Workflow record: strain normal to the plane of Cr4AlCuS8 (F-43m) controlled by biaxial strain in the (111) plane

This search looked for the biaxial strain in the (111) plane that brought the strain normal to the plane of Cr4AlCuS8 (F-43m) to 1.073 %, with a tolerance of 0.200 %, using PET-OMat-S in UPET. The workflow allowed runs at -2, -1, +1 and +2 % and at no other settings.

A first calculation was made at −2 %. The result was 1.534 %. The current value was too high, and a crystal that is stretched in a plane usually gets thinner across it. Accordingly, +1 % was chosen as the next setting. Its run gave −0.663 %.

From the last two runs, a linear estimate placed the target near −1.4 %. The nearest available setting, −1 %, gave 0.774 %. Between the neighbouring settings −2 % and −1 % the result crossed the target of 1.073 %, but neither setting gave a value within the tolerance, so no setting was found. The closest was −1 % at 0.774 %. On a straight line between the two results, the target was reached at about −1.4 %.